Screening crystals of four elements for a specified band gap

The aim is to find, among 11 crystals of four elements, one with a band gap of 0.891 eV, within 0.090 eV. Candidates are calculated one by one with PBE in SIESTA 5.4.2. The structures used here come from an earlier relaxation with PBEsol. For all candidates, the mean atomic mass is known beforehand:

| candidate | structure | mean atomic mass (u) |
|---|---|---|
| AlIn4BAs6 | P3m1 | 79 |
| Sc3In2BN6 | P3m1 | 38 |
| NiPdSiGe | Pmm2 | 66 |
| CaZrCd4Sb4 | P2/m | 107 |
| BaCaPb2O6 | P4/mmm | 69 |
| La4GaAgO8 | C2/m | 62 |
| Sc2AlInO6 | Cm | 33 |
| NbSnPb2O6 | I4mm | 72 |
| CuAuRe2O8 | I-4 | 63 |
| Sc2Ga5InN8 | P-42m | 42 |
| Sr2ZnMoO6 | Fm-3m | 43 |

The choice follows a trend seen in earlier results for crystals of four elements: where the mean atomic mass is higher, the band gap is mostly smaller.

For Sc2AlInO6, the first candidate, the band gap comes out as 2.924 eV.

This is too high, so the next candidate has a higher mean atomic mass: NbSnPb2O6, with 72 u. It gives 0.000 eV.

Linear estimate: mean atomic mass about 60 u. Nearest remaining candidate: La4GaAgO8, at 62 u. Result: 1.617 eV.

A linear estimate from the last two results gives a mean atomic mass of about 66 u. The closest remaining candidate is NiPdSiGe (66 u), which yields 0.000 eV.

This is too low, so the next candidate has a lower mean atomic mass: CuAuRe2O8, with 63 u. It gives 0.902 eV.

This is the crystal that was looked for, after five runs.